Looking through indium-doped crystals that contain nitrogen for a set change in volume per atom

Here are 12 indium-doped crystals that contain nitrogen. We want one whose change in volume per atom comes to 5.051 %, within 0.100 %. Candidates are calculated one after another with PET-OMat-S in UPET. Each candidate's distance to the site's neighbours is already known from past calculations. The table gathers them in one place.

| candidate | crystal structure | defect | mean distance to neighbours (Å) |
|---|---|---|---|
| ZnGeN2 | R3m | In-doped, cell of 28 atoms | 2.178 |
| Si2GeN4 | Cc | In-doped, cell of 28 atoms | 2.074 |
| SiGe5N8 | I-4 | In-doped, cell of 28 atoms | 2.096 |
| Si3N4 | P6_3/m | In-doped, cell of 28 atoms | 2.035 |
| Al2GaN3 | Cmc2_1 | In-doped, cell of 24 atoms | 2.115 |
| MoN | P6_3mc | In-doped, cell of 32 atoms | 2.306 |
| TiMoCN | P3m1 | In-doped, cell of 36 atoms | 2.311 |
| Mg2SiGeN4 | Pc | In-doped, cell of 32 atoms | 2.126 |
| Sr2NCl | R-3m | In-doped, cell of 28 atoms | 2.298 |
| CrMo3N4 | P-6m2 | In-doped, cell of 32 atoms | 2.334 |
| LiSi2N3 | Cmc2_1 | In-doped, cell of 36 atoms | 2.090 |
| HgSiN2 | R3m | In-doped, cell of 28 atoms | 2.060 |

In earlier results for indium-doped crystals that contain nitrogen, those with a larger distance to the site's neighbours mostly had a smaller change in volume per atom. This rule shapes which candidate comes next.

Starting with In-doped TiMoCN, we get 1.906 %. The result falls short. We turn to a crystal with a smaller distance to the site's neighbours: In-doped Si2GeN4, at 2.074 Å. Its result is 3.539 %. This is below the target. A candidate with a smaller distance to the site's neighbours should help, and In-doped Si3N4 has one, at 2.035 Å. Its result is 5.111 %. That result is close enough to the target of 5.051 %. The search ends with this crystal.